Aim: find which of 17 crystals that contain zirconium reaches a formation energy of -3.08 eV/atom, give or take 0.10 eV/atom. Method PBEsol, program SIESTA 5.4.2, one crystal at a time. I collect the volume per atom of each candidate from earlier calculations in the table below.

```
candidate                  volume per atom (Å³)
ZrTiSi (P4/nmm)                          17.192
ZrHf2GeO8 (C2/m)                         10.562
Zr2TiN3 (P2/m)                           11.108
Zr2NbCN2 (Immm)                          11.668
ZrTi2NiSi4 (Pm)                          15.097
ZrTiSi2 (Pmn2_1)                         16.002
Zr3HfS8 (P-43m)                          20.021
ZrO2 (rutile)                            12.753
Zr3N (P6_322)                            17.811
ZrTaCN (P4/mmm)                          11.419
ZrMoSi2 (Pmm2)                           16.115
Zr2VCN2 (Immm)                           11.101
BaSrZr2O6 (Fm-3m)                        14.411
Zr2HfTiN2 (Amm2)                         14.719
BaZrO3 (cubic perovskite)                14.689
ZrInFeCo (F-43m)                         14.755
Ba2ZrHfO6 (Fm-3m)                        14.546
```

Earlier results for crystals that contain zirconium show that those with a larger volume per atom mostly have a higher formation energy. I use this to choose the next candidate.

I start with Zr2VCN2: -1.48 eV/atom. Too high, so next a crystal with a smaller volume per atom: ZrHf2GeO8, at 10.562 Å³. It gives -3.07 eV/atom. That is the one. I stop here.